**A search for a given band gap among crystals of space group P4mm that contain oxygen**

In this exercise, the band gap of 12 crystals of space group P4mm that contain oxygen is calculated one at a time with TPSS in VASP until one comes within 0.07 eV of 0.33 eV. Structures were not relaxed with the method used here but earlier, with PBEsol.

Below, the known mean atomic mass of each candidate is listed:

| candidate | mean atomic mass (u) |
|---|---|
| HfTiPb2O6 | 74 |
| Ta3VO10 | 54 |
| TiSnPb2O6 | 68 |
| CrMoO6 | 30 |
| ScCoO3 | 30 |
| ZrTiPb2O6 | 65 |
| ReMoO6 | 47 |
| CoSbO3 | 46 |
| PbTiO3 | 61 |
| SnPbO3 | 75 |
| TaBi2SbO10 | 63 |
| Ta3SbO10 | 59 |

For crystals of space group P4mm that contain oxygen, the mean atomic mass and the band gap mostly rise together in earlier results, with a higher mean atomic mass going with a larger band gap. The choice below follows this.

First, ZrTiPb2O6 is calculated, giving 1.75 eV.

The result is too high, so the search moves to a lower mean atomic mass. For CoSbO3, with 46 u, the value is 0.00 eV.

Taking a straight line through the last two points, the target falls at a mean atomic mass of about 50 u. Nearest among the rest is ReMoO6 at 47 u, giving 0.00 eV.

With the value below the target, Ta3SbO10 is chosen for its higher mean atomic mass of 59 u. It yields 1.60 eV.

Next, a linear estimate from the last two results gives a mean atomic mass of about 49 u, so Ta3VO10 (54 u) is calculated. It gives 0.29 eV.

This crystal matches the target of 0.33 eV within the tolerance, so it is the one we were looking for.